Worked example: a target band gap among crystals that contain beryllium

Problem: 8 crystals that contain beryllium are candidates for a band gap of 7.47 eV, within 0.30 eV. We calculate them one by one with PBE in GPAW 26.7.0. A separate method, r2SCAN, was used to relax the structures first.

Known beforehand is the mean atomic mass of every candidate:

```json
[
  {"candidate": "Sc2BeP2S (P-6m2)", "mean atomic mass (u)": 32.2},
  {"candidate": "BeSe (P4_2/mnm)", "mean atomic mass (u)": 44.0},
  {"candidate": "BeS (P4_2/mnm)", "mean atomic mass (u)": 20.5},
  {"candidate": "BeGeTeC (I2_12_12_1)", "mean atomic mass (u)": 55.3},
  {"candidate": "BeF2 (fluorite)", "mean atomic mass (u)": 15.7},
  {"candidate": "BeO (P4_2/mnm)", "mean atomic mass (u)": 12.5},
  {"candidate": "Be4Se3S (P-43m)", "mean atomic mass (u)": 38.1},
  {"candidate": "BeF2 (P3_121)", "mean atomic mass (u)": 15.7}
]
```

Use the trend found earlier for crystals that contain beryllium: a higher mean atomic mass mostly means a smaller band gap.

First, Be4Se3S. Its band gap comes out as 2.59 eV. To bring the value up, we choose a lower mean atomic mass. BeO has 12.5 u and gives 7.29 eV. Its value matches 7.47 eV within the tolerance, so this is the crystal looked for.